The goal is a minimum direct gap of 1.7 eV, within 0.1 eV. The candidates are 14 films that contain aluminium. We calculate them one after the other with PBE, using VASP. Here is the mean nearest-neighbour distance for each candidate, taken from earlier calculations.

| candidate | crystal structure | film | mean nearest-neighbour distance (Å) |
|---|---|---|---|
| Al4GeO8(001) | C2/m | 15.2 Å | 1.80 |
| Sc2AlInN4(010) | C2/m | 4.8 Å | 2.03 |
| Al3As2P(100) | I-4m2 | 4.0 Å | 2.37 |
| NbAlO4(001) | C2/m | 6.2 Å | 1.87 |
| AlBiO3(001) | C2/m | 13.5 Å | 1.99 |
| Al2Ga2PN3(11-20) | P3m1 | 6.6 Å | 1.92 |
| Al2SbP(010) | Cm | 10.4 Å | 2.44 |
| GaAlP2(010) | Pmc2_1 | 6.7 Å | 2.32 |
| InAlN2(010) | Pmc2_1 | 5.8 Å | 1.93 |
| LiAlO2(11-20) | R-3m | 5.6 Å | 1.85 |
| AlInS3(10-10) | R-3 | 7.3 Å | 2.32 |
| RbAlO2(010) | Pna2_1 | 4.0 Å | 1.97 |
| AlIn4As4P(11-20) | R3m | 8.6 Å | 2.57 |
| AlInAs2(11-20) | R3m | 6.3 Å | 2.52 |

Which candidate comes next? For films that contain aluminium, earlier results help. A larger mean nearest-neighbour distance there mostly means a smaller minimum direct gap.

We start with RbAlO2(010). Its minimum direct gap comes out as 2.2 eV. Too high. We move to a larger mean nearest-neighbour distance and choose Sc2AlInN4(010), whose mean nearest-neighbour distance is 2.03 Å. The result is 0.3 eV. From the last two points, a straight line suggests a mean nearest-neighbour distance near 1.99 Å. We take AlBiO3(001), which has 1.99 Å. The result is 1.7 eV. This matches the target of 1.7 eV. The search ends here.